The question is at which biaxial strain in the (001) plane the phonon-limited electron mobility at 300 K in the strained plane of GaAs (zinc blende) reaches 12190 cm²/(V s), within 200 cm²/(V s). Calculations with PBEsol in Quantum ESPRESSO answer it. For the mobility, the bands were fitted to HSE06 in VASP, and the electron–phonon couplings come from a GGA in Quantum ESPRESSO. The set of accessible settings is limited to 0, +1.5, +3 and +4.5 %.

The first setting is 0 %. It yields 9045 cm²/(V s).
The first run used a setting at one end of the range. Its result was too low. Only settings on one side now remain. The next run uses +3 %. It gives 10851 cm²/(V s).
Drawing a straight line through the last two runs puts the target at about +5.2 %. The run is made at +4.5 %, as close as possible. It gives 12156 cm²/(V s).
The target of 12190 cm²/(V s) is met within the tolerance. The search stops here.